Search over 9 crystals that contain gallium. Target elastic constant C12: 58.73 GPa within 4.00 GPa. Each candidate is a separate SevenNet-0 calculation in SevenNet 0.13.0. Earlier calculations give the formation energy for every candidate. These values are listed here.

| candidate | formation energy (eV/atom) |
|---|---|
| GaIn6Sb7 (R3m) | -0.114 |
| ZnGa2O4 (spinel) | -1.807 |
| LaYGa2O6 (P-3m1) | -2.682 |
| Al2Ga3InSb6 (P3m1) | -0.146 |
| GaIn2As2P (I-4m2) | -0.259 |
| Sc2GaInN4 (P4/mmm) | -0.931 |
| ScGaInAs3 (P3m1) | -0.499 |
| GaCuS2 (P3m1) | -0.507 |
| Ga2SeO2 (I4/mmm) | -1.105 |

The search relies on earlier results for crystals that contain gallium. In these, the elastic constant C12 is mostly lower where the formation energy is higher. First: Sc2GaInN4. Result: 131.49 GPa. The value is too high, so the search moves to a higher formation energy. GaIn6Sb7 has -0.114 eV/atom, and its result is 29.08 GPa. Linear estimate from the last two results: formation energy of about -0.351 eV/atom. Nearest remaining candidate: GaIn2As2P, -0.259 eV/atom. Result: 30.73 GPa. Too low. So the next pick has a lower formation energy. GaCuS2, with -0.507 eV/atom, gives 59.63 GPa. The target was 58.73 GPa. This crystal meets it. No further candidates are needed.